Calculations with LDA in VASP 6.6.1 are used to determine the biaxial strain in the (001) plane at which the density of FeCoNi4Pt2 (Pmmm) comes to 13.459 g/cm³, within a tolerance of 0.020 g/cm³. In answering it, we can draw only on calculations at -1.6, -0.8, 0, +0.8 and +1.6 %, the settings at which runs are possible.

Starting at 0 %, we obtain 13.375 g/cm³. The result up to this point is too low. It is known that stretching a crystal usually lowers its density, so the setting has to be shifted accordingly, and with −1.6 % the calculation gives 13.550 g/cm³.

The linear estimate based on the two most recent runs is about −0.77 %. Since −0.8 % is the nearest setting available, we calculate there and find 13.462 g/cm³. The target is met at −0.8 %, where the result is 13.462 g/cm³. This took three runs.